Finding a crystal with a given Debye temperature among crystals that contain boron

Among 12 crystals that contain boron, I searched for one whose Debye temperature is 529.6 K to within 20.0 K. Each candidate was calculated separately with PET-OMat-S+D3(BJ) in UPET 0.3.1. Known mean atomic mass of the candidates:

```
candidate     structure  mean atomic mass (u)
Al2BAsP2          I-4m2                  33.6
In4B3P7              Cm                  50.6
Ga3BSbAs3            Cm                  70.8
Al4B3P7              Cm                  25.5
LiBS2             I-42d                  20.5
In4BSb3As2           Cm                  98.5
Al2Ga2BP5           R3m                  35.9
BP          zinc blende                  20.9
LaScB2S6            R-3                  39.8
GaBAsN             Amm2                  42.4
InBAsN             Amm2                  53.6
B6Sb5P             P31m                  58.7
```

Among crystals that contain boron, earlier results indicate that a higher mean atomic mass usually comes with a lower Debye temperature. This tells me which candidate to try. I began with In4B3P7, whose Debye temperature I calculated as 416.3 K. To bring the value up, I picked LaScB2S6, with a lower mean atomic mass (39.8 u), and got 233.6 K. The result for LaScB2S6 moved away from the target, against the rule of thumb, so mean atomic mass alone does not settle the matter. I continued the search. Since the value falls short of the target, I took LiBS2, whose mean atomic mass is lower at 20.5 u. The result was 540.5 K. With this result inside the tolerance, I have found the crystal, after three runs.